At what share of Ba replaced by Sr does the density of BaTiO3 (cubic perovskite) reach 5.4 g/cm³, within 0.1 g/cm³? Calculations with LDA in Quantum ESPRESSO are used to answer this. Calculations are available only at 0, 33.3, 66.7 and 100 %.

The search begins at 0 %, with a result of 6.3 g/cm³. The value from the first run, at the end of the range, is too high. The search therefore continues on the one remaining side with 33.3 %, which yields 6.0 g/cm³. A linear estimate from the last two runs places the target near 100 %. The closest setting that can be run is 100 %, and it gives 5.3 g/cm³. The result lies within the tolerance, so the search stops here.

Each run described above appears in the table below, in the order in which it was made.

```
share replaced (%)  density (g/cm³)
0                               6.3
33.3                            6.0
100                             5.3
```